Which of these 14 crystals that contain molybdenum has a formation energy of -0.6443 eV/atom, within 0.0500 eV/atom? To find out, I calculate the formation energy for one candidate at a time with PET-OMat-S in UPET. For reference, these are the mean nearest-neighbour distances of the candidates, known from earlier calculations:

| candidate | mean nearest-neighbour distance (Å) |
|---|---|
| Ta2MoSi6 (Immm) | 2.6504 |
| Ti3Mo2N5 (R-3m) | 2.1232 |
| Co5IrWMo (Amm2) | 2.5227 |
| ZrTiIrMo (F-43m) | 2.7862 |
| NbMoN2 (R-3m) | 2.1848 |
| Co3Mo (P-6m2) | 2.4944 |
| NbNiMo2 (Heusler) | 2.7034 |
| Ta3Mo3C4 (P3m1) | 2.1599 |
| Al2Mo (antifluorite) | 2.6309 |
| Ta2Mo3CN4 (P3m1) | 2.1909 |
| Ta2VMoP4 (Pm) | 2.4629 |
| TaMo3N4 (C2/m) | 2.1752 |
| ZrHfTi3MoN6 (Cm) | 2.1283 |
| TiIr4Mo (F-43m) | 2.7067 |

What helps here is that, for crystals that contain molybdenum, earlier results show a larger mean nearest-neighbour distance mostly going with a higher formation energy. I picked candidates on that basis.

1. The first candidate was ZrHfTi3MoN6, with a formation energy of -1.5284 eV/atom.
2. Since the result is below the target, I moved to a larger mean nearest-neighbour distance and took Co5IrWMo (2.5227 Å), which gave -0.1262 eV/atom.
3. The value is too high, so the next choice was Ta2Mo3CN4, whose mean nearest-neighbour distance is smaller at 2.1909 Å. It came out at -0.6373 eV/atom.

That matches the target of -0.6443 eV/atom within the tolerance, so this is the crystal I was looking for. It took three runs to find it.